Looking through crystals of space group I-4m2 that contain sulfur for a set value of minimum direct gap

Using HSE06 in VASP, we go through 10 crystals of space group I-4m2 that contain sulfur one at a time, looking for a minimum direct gap of 1.19 eV within 0.09 eV. The geometries come from an earlier relaxation with PBEsol. Each candidate's mean atomic mass is known in advance, and the table lists it.

```
candidate,mean atomic mass (u)
Cd5SeS4,76.9
Cd5TeS4,81.8
Cd5Se2S3,81.6
Mg5SeS4,32.9
Zn5Se2S3,58.1
Mg5TeS4,37.7
Hg5SeS4,121.0
MgScS2I,52.1
Zn5SeS4,53.4
Zn3Be2Se4S,56.2
```

For crystals of space group I-4m2 that contain sulfur, earlier results suggest a simple rule: a higher mean atomic mass mostly means a smaller minimum direct gap. We follow it here.

The first candidate is MgScS2I, and its minimum direct gap comes out as 3.30 eV.

Too high, so we move to a higher mean atomic mass and try Hg5SeS4 (121.0 u), which gives 0.26 eV.

That is too low, so next we take a crystal with a lower mean atomic mass: Cd5Se2S3, whose mean atomic mass is 81.6 u. It gives 1.86 eV.

The value is too high. Going to a higher mean atomic mass, the next candidate is Cd5TeS4 at 81.8 u, giving 1.49 eV.

Let's close this search. Our rule and the runs so far tell us the right crystal should sit between 81.8 u and 121.0 u in mean atomic mass. There is no remaining candidate in that interval. Of everything we computed, Cd5TeS4 came closest, with 1.49 eV.